A search was undertaken among 10 crystals that contain zirconium for a Young's modulus of 60 GPa, within 9 GPa. Candidates are treated individually, with SevenNet-l3i5 in SevenNet 0.13.0. The table below records the volume per atom of the candidates, taken from earlier calculations.

| candidate | volume per atom (Å³) |
|---|---|
| ZrHfGe2O8 (C222) | 12.8 |
| Ba4Zr3HfO12 (Im-3m) | 15.3 |
| LiZr4CuS8 (F-43m) | 20.9 |
| Sr2ZrTiO6 (P4/mmm) | 13.6 |
| Zr3Al3Ag2Pd (P-62m) | 18.6 |
| Zr3HfO8 (Immm) | 13.2 |
| Na2CaZrS4 (Pc) | 21.8 |
| ZrHfTiGeO8 (P2) | 12.9 |
| Zr3HfNbN5 (Imm2) | 11.9 |
| SrZrAl2O6 (P4/mmm) | 10.3 |

Within crystals that contain zirconium, earlier results suggest that the Young's modulus is mostly lower where the volume per atom is larger. The candidates are chosen with this in mind.

The search started from Ba4Zr3HfO12, for which the calculated Young's modulus is 227 GPa. The result lies above the target. Accordingly, Na2CaZrS4 was selected, whose volume per atom of 21.8 Å³ is larger. Its calculation yielded 63 GPa. This identifies the crystal sought, and no further candidates need to be examined.